Finding the share of O replaced by S that gives ZnO (rock salt) a target density

At what share of O replaced by S does the density of ZnO (rock salt) come to 5.7 g/cm³, within 0.1 g/cm³? To find out, we ran PET-OMAD-S calculations in UPET at several settings. The calculations can only be carried out at 0, 25, 50, 75 and 100 %, so the answer has to come from among these settings.

The search begins at 75 %, where the value is 5.4 g/cm³.

This is too low, and a single run does not tell us which way to go, so a second run is made at 25 %. It gives 6.3 g/cm³.

The linear estimate from the last two runs is about 58 %. The closest setting we can use is 50 %, which yields 5.7 g/cm³.

That is close enough to the target of 5.7 g/cm³, and no further runs are needed.